Task: find the pressure at which the maximum zone-centre phonon frequency without LO shift of TiC (rock salt) reaches 569.65 cm⁻¹, within 2.00 cm⁻¹. Calculations use PBEsol in Quantum ESPRESSO 7.5. The available settings are limited to 0, 4, 8 and 12 GPa, and no runs are possible in between.

The initial calculation is made at 0 GPa and returns 540.70 cm⁻¹. Setting 4 GPa was chosen next. The first run, at the end of the available range, had given a value below the target, which leaves only settings on one side. The run with 4 GPa gives 555.31 cm⁻¹. Fitting a straight line to the last two results puts the target near 7.9 GPa. A run at 8 GPa, the nearest available setting, yields 568.96 cm⁻¹. The search ends here, since the result is close enough to the target. Total: three runs.